Searching crystals that contain lead for a target band gap

The aim is to find, among 15 crystals that contain lead, one with a band gap of 0.96 eV (tolerance 0.10 eV). Candidates are calculated one by one using PBE in GPAW 26.7.0. Earlier calculations give the following values of mean nearest-neighbour distance for the candidates:

```
candidate,mean nearest-neighbour distance (Å)
PbBIF4 (F-43m),1.9585
CdPbH4 (P4/mmm),2.2733
Zn3AlPt3Pb (Amm2),2.5967
PbTiO3 (R32),2.0652
MgPb2SeS2 (Imm2),2.7788
K2Si2Pb2O7 (P-3),1.9297
SnPbO2 (R3m),2.2271
CdPbF4 (P4/mmm),2.4376
Sr2HfPbO6 (Fm-3m),2.2559
Ba2TiPbO6 (P4mm),2.1607
Pt3Pb (Cu3Au type),2.9173
PbTiO3 (R3m),1.9934
Sc3PbC (Pm-3m),2.4669
SnPb4Te3SeS (Imm2),3.0881
PbBiClO2 (Cmcm),2.5050
```

For crystals that contain lead, earlier results link a larger mean nearest-neighbour distance to a smaller band gap in most cases, so candidates were chosen with this in mind. First candidate: Zn3AlPt3Pb, 0.00 eV. As the result falls short of the target, the next candidate has a smaller mean nearest-neighbour distance. CdPbH4 (2.2733 Å) yields 0.00 eV. To bring the value up, a candidate with a smaller mean nearest-neighbour distance is needed. PbBIF4, whose mean nearest-neighbour distance is 1.9585 Å, gives 2.52 eV. Taking the last two results as points on a straight line places the target at a mean nearest-neighbour distance near 2.1534 Å. With 2.1607 Å, Ba2TiPbO6 is the nearest remaining candidate. It gives 0.93 eV. This crystal meets the target within the tolerance, and the search finished after four runs.